Finding the pressure that gives Ge6Te3Se2S (C2/m) the wanted density

We look for the pressure that gives Ge6Te3Se2S (C2/m) a density of 6.4 g/cm³, within 0.1 g/cm³. Each run is a PBE calculation in GPAW. Pick the setting from this list: 0, 1.5, 3 and 6 GPa. Other values cannot be run.

We start at 0 GPa. The result is 5.8 g/cm³. With 1.5 GPa we get 5.9 g/cm³. We chose this setting because the last value was too low and pressure raises the density. The last step went the right way, but not far enough. We go further, to 6 GPa. This gives 6.3 g/cm³. We are close enough to 6.4 g/cm³ now, so we stop. In total we made three runs.